A Drude plasma energy of 5.02 eV, to within 0.20 eV, is the aim of a search among 13 crystals of two elements. Candidates are calculated one at a time with r2SCAN+D3(BJ) in the unnamed plane-wave code. The volume per atom of each candidate is known from earlier calculations and is listed below.

| candidate | structure | volume per atom (Å³) |
|---|---|---|
| IrO2 | rutile | 10.55 |
| V2Al | I4/mmm | 13.75 |
| V2In | I4/mmm | 15.57 |
| NbW | Cmmm | 16.52 |
| ScC2 | P6/mmm | 8.24 |
| AgPd3 | I4/mmm | 15.15 |
| RuO2 | rutile | 10.33 |
| V2Ga | I4/mmm | 13.44 |
| AgAu3 | I4/mmm | 17.12 |
| ScP2 | P6/mmm | 16.24 |
| ScB2 | P6/mmm | 9.92 |
| NbMo | Cmmm | 16.41 |
| TaNb | Cmmm | 17.76 |

It is known from earlier results for crystals of two elements that the Drude plasma energy is mostly higher when the volume per atom is larger. The search is directed accordingly.

The search starts with NbW, giving 8.18 eV.

The result exceeds the target, and a candidate with a smaller volume per atom is therefore chosen, namely IrO2 (10.55 Å³). It yields 3.93 eV.

The result falls short of the target, and a candidate with a larger volume per atom is therefore chosen, namely V2Ga (13.44 Å³). It yields 4.07 eV.

The value lies below the target. The next candidate, AgPd3, has a larger volume per atom (15.15 Å³) and yields 4.97 eV.

The target is met by this crystal, so no further candidates are examined.